For PdSe (P4_2/m), the strain along [100] under uniaxial stress is varied until the volume per atom comes within 0.01 Å³ of 19.43 Å³, with each setting calculated in Quantum ESPRESSO 7.5 at the PBEsol level. The available settings are limited to -2, -1, 0, +1 and +2 %, and no runs are possible at other values.

A first calculation at 0 % yields 19.52 Å³. The value obtained so far is too high. Since stretching a crystal usually gives it more volume, the next run is made with -2 %, which gives 19.43 Å³. The search therefore ends, the target of 19.43 Å³ having been reached within the tolerance after two runs.